Search over pressure for a prescribed volume per atom in MgB2 (P6/mmm)

Target: a volume per atom of 9.264 Å³ (tolerance 0.050 Å³) for MgB2 (P6/mmm), adjusted through the pressure. Method: r2SCAN, the unnamed code. Calculations are available only at 0, 5, 10 and 20 GPa.

The first run, at 0 GPa, gives 9.549 Å³. The value obtained so far is too high, and pressure lowers the volume per atom. The search therefore moved to 5 GPa, where the result is 9.251 Å³. This is within the tolerance, and the search ends after two runs. The setting that would give exactly 9.264 Å³, interpolated between the runs, is about 4.78 GPa.